We seek the strain along [11-20] under uniaxial stress that brings the transverse strain of HfWTe2Se2 (P-6m2) to 0.8 %. The tolerance is 0.1 %. Calculations use r2SCAN+D3(BJ) in VASP. Calculations are available only at -2, -1, +1 and +2 %.

The search begins at +2 %, with a result of -0.7 %. So far the value is too low. The next setting is -1 %, chosen because a crystal that is stretched in one direction usually shrinks across it. It gives 0.3 %.

A linear estimate from the last two runs gives about -2.5 %. We run at -2 %, the closest setting, and obtain 0.8 %. It matches the target of 0.8 % within the tolerance. No further runs are needed.